Which of 9 crystals with the antifluorite structure has a lattice parameter a of 5.95 Å, within 0.04 Å, is settled here by calculating the candidates one after another with optB88-vdW in VASP.

Listed below is the mean atomic mass of each candidate, which is already known.

| candidate | mean atomic mass (u) |
|---|---|
| Ag2O | 77 |
| Li2S | 15 |
| Li2O | 10 |
| Na2O | 21 |
| In2Pt | 142 |
| Al2Au | 84 |
| Al2Pt | 83 |
| Li2Te | 47 |
| Ga2Au | 112 |

As earlier results for crystals with the antifluorite structure show, those with a higher mean atomic mass tend to have a larger lattice parameter a, which serves as a guide in choosing candidates.

For Ga2Au, the first candidate, the lattice parameter a comes out as 6.21 Å. Too high a result points to a lower mean atomic mass, and Al2Au, at 84 u, is calculated next, yielding 6.06 Å. A straight line through the last two results puts the target at a mean atomic mass of about 63 u. Of the candidates left, Ag2O comes nearest at 77 u, and it gives 5.74 Å. With the value too low, Al2Pt follows, having a higher mean atomic mass of 83 u. It gives 5.94 Å. Here the tolerance is met, and this crystal is the one that was looked for.